The aim was to find the strain along [0001] under uniaxial stress at which the density of NiSb (NiAs type) reached 9.00 g/cm³, within 0.01 g/cm³. Calculations with PBEsol in VASP were used. Runs were possible only at -3, -1.5, 0, +1.5 and +3 %.

The search started at +1.5 %, which gave 8.85 g/cm³.
The last value came out too low. As stretching a crystal usually lowers its density, the appropriate side was clear, and −1.5 % produced 8.95 g/cm³.
A straight line through the two latest runs gave about −3.0 % for the target, so the next run was at −3 %, the closest available. It gave 9.00 g/cm³.
That met the target of 9.00 g/cm³ within the tolerance, which closed the search.